KLaSn2O6 (I-42m): setting the mean nearest-neighbour distance by changing the biaxial strain in the (001) plane

For KLaSn2O6 (I-42m), the biaxial strain in the (001) plane is changed until the mean nearest-neighbour distance is 2.1749 Å, within 0.0010 Å. All runs are done with r2SCAN in VASP. Only the values -2, -1, 0, +1 and +2 % can be sampled in the calculations.

The first run, at 0 %, gives 2.1671 Å.

The value is too low at this point. We moved to +2 %, since stretching a crystal usually moves its atoms apart. The new value is 2.1743 Å.

The value is within the tolerance. No further runs are needed. The search took two runs.